Which biaxial strain in the (0001) plane brings the density of states near the Fermi level of AgPtRu2 (P3m1) to 0.677 states/eV per atom, within 0.004 states/eV per atom? The answer is sought with PBE in Quantum ESPRESSO. A relaxation with r2SCAN preceded these calculations and fixed the structures. Calculations are available only at the following settings: -3, -1.5, 0, +1.5 and +3 %.

A first calculation at +1.5 % yields 0.732 states/eV per atom. This is too high, and one run does not show which way to go. A second run at -1.5 % gives 0.688 states/eV per atom. Continuing in the same direction, the run at -3 % yields 0.675 states/eV per atom. The result is close enough to the target of 0.677 states/eV per atom, and the search stops here. An interpolation between the runs gives about -2.77 % for exactly 0.677 states/eV per atom.

Each run mentioned so far appears in the table below, listed in the order of calculation.

```
strain (%),DOS within 0.4 eV of the Fermi level (states/eV per atom)
1.5,0.732
-1.5,0.688
-3,0.675
```